## A search of crystals of space group F222 by density of states near the Fermi level

There are 13 crystals of space group F222 to choose from. The target is a density of states near the Fermi level of 0.254 states/eV per atom, with a tolerance of 0.007 states/eV per atom. The candidates are calculated one after another with PBEsol in Quantum ESPRESSO.

Earlier calculations give the volume per atom for every candidate. We collect them in the following table.

| candidate | volume per atom (Å³) |
|---|---|
| TiTaSi4 | 14.04 |
| TiWSi2Ge2 | 14.32 |
| SnPb | 29.11 |
| HfTiSi4 | 14.85 |
| CuAuHg2Si2 | 17.53 |
| Cd2CuAuSi2 | 17.08 |
| GeSn | 22.64 |
| Zn2CuAuSi2 | 15.01 |
| AlIn2Sb2As | 23.92 |
| Mg2CuAuSi2 | 16.25 |
| TiNbSi2Ge2 | 14.88 |
| ZrTiSi4 | 15.07 |
| TiTaSi2Ge2 | 14.84 |

We use a trend to guide the search. For crystals of space group F222, earlier results link a larger volume per atom to a higher density of states near the Fermi level in most cases.

The first candidate is Cd2CuAuSi2. Its density of states near the Fermi level comes out as 0.352 states/eV per atom. This is too high. The next choice is TiTaSi4, which has a smaller volume per atom of 14.04 Å³. Its result is 0.253 states/eV per atom. The result lies within the tolerance. This crystal is the answer, found after two runs.